We seek the biaxial strain in the (001) plane for which the calculated maximum zone-centre phonon frequency without LO shift of TaV2 (cubic Laves) equals 369 cm⁻¹ within 1 cm⁻¹. All runs use PET-OMAD-S in UPET. For this question, the available settings are 0, +1.2, +2.4 and +3.6 % only.

Starting at 0 %, the calculation gives 387 cm⁻¹. An extreme setting was used first, and the value it produced is above the target. Because no setting lies further out, the search proceeds inward to +1.2 %, which gives 378 cm⁻¹. The last two results, joined by a straight line, meet the target at about +2.4 %. At +2.4 %, the available setting closest to this, the result is 370 cm⁻¹. This is within the tolerance, so the search ends.